A search among crystals of space group I-4 for a prescribed band gap

The target is a band gap of 3.5 eV, within 0.1 eV, among 15 crystals of space group I-4. The band gap is obtained for one candidate at a time from PBE calculations in GPAW 26.7.0. The crystal structures used here had previously been relaxed with PBEsol. The known mean atomic masses of the candidates are listed in the table below.

| candidate | mean atomic mass (u) |
|---|---|
| Al5SbP4 | 38.06 |
| SiPbS4 | 60.59 |
| LiLaW2Se8 | 95.44 |
| GaInCu2Te4 | 102.75 |
| GaInCu2S4 | 54.98 |
| AlInCu2Se4 | 73.10 |
| TlCuSn2P4 | 78.66 |
| LaYScAlO6 | 39.57 |
| SrHfTiPbO6 | 61.72 |
| CdGePbSe4 | 101.16 |
| Si4PbC5 | 37.96 |
| HfSi5N8 | 30.78 |
| ZnCu2SiS4 | 43.60 |
| GaInB2N4 | 32.77 |
| Si5GeN8 | 23.22 |

The choice is guided by earlier results for crystals of space group I-4, in which those with a higher mean atomic mass mostly have a smaller band gap.

For GaInCu2Te4, the first candidate, the calculated band gap is 0.3 eV. The result lies below the target. Moving to a lower mean atomic mass, the next candidate is Si4PbC5, at 37.96 u, and it gives 1.9 eV. Since the value is too low, a candidate with a lower mean atomic mass follows, namely Si5GeN8 with 23.22 u. The calculation gives 3.7 eV. A straight line through the last two results puts the target at a mean atomic mass of about 24.86 u. Of those left, HfSi5N8 comes nearest (30.78 u), and it gives 3.5 eV. This identifies the crystal sought, after four runs.